### Choice of the strain along [11-20] under uniaxial stress for a prescribed density of Hf (hcp)

Objective: the strain along [11-20] under uniaxial stress at which Hf (hcp) has a density of 13.59 g/cm³, to within 0.01 g/cm³. Method: PET-OMAD-S as implemented in UPET. Calculations are available only at the following settings: -1, 0, +1 and +2 %.

An initial run at 0 % gives 13.65 g/cm³. It is known that stretching a crystal usually lowers its density. As the value so far is too high, the search moves to +1 %, which gives 13.59 g/cm³. The target of 13.59 g/cm³ is thus reached within tolerance after two runs.